Among 11 crystals of space group C2/c, a crystal with a formation energy of -1.944 eV/atom, within 0.090 eV/atom, was sought. Candidates were calculated one after another using PBE+D3(BJ) in VASP.

The candidates and their known mean atomic mass were as follows.

| candidate | mean atomic mass (u) |
|---|---|
| ZrTaSe4 | 98 |
| ZnWO4 | 52 |
| MgSiO3 | 20 |
| Hg2IO | 136 |
| BiAsN2F2 | 58 |
| HgPSe3 | 94 |
| TiBr4 | 73 |
| PtSnSe4 | 105 |
| TiIrBr6 | 90 |
| TiCl4 | 38 |
| Nb2O5 | 38 |

The choice was guided by earlier results for crystals of space group C2/c: in most of them, a higher mean atomic mass came with a higher formation energy.

Starting with PtSnSe4, the result was -0.393 eV/atom. The result was above the target, so the next candidate had a lower mean atomic mass. This was ZnWO4 (52 u), which gave -1.891 eV/atom. This crystal met the tolerance, and the search ended with it. In total, two runs were made.